**Determination of the biaxial strain in the (0001) plane that gives CaMg2N2 (P-3m1) a specified elastic constant C12**

For CaMg2N2 (P-3m1), the biaxial strain in the (0001) plane is varied until the calculated elastic constant C12 equals 90.8 GPa within 1.0 GPa. All runs use PBEsol in Quantum ESPRESSO. Calculations are available only at the following settings: -2.4, -1.6, -0.8 and 0 %.

A first calculation at 0 % yields 65.3 GPa.

The first run, at the extreme setting, fell short of the target. The search is thus confined to one side, and the next run, at -0.8 %, gives 73.4 GPa.

A straight line through the last two runs reaches the target at about -2.52 %. The nearest available setting is -2.4 %, which gives 90.6 GPa.

The result agrees with the target of 90.8 GPa within the tolerance, so no further runs are needed.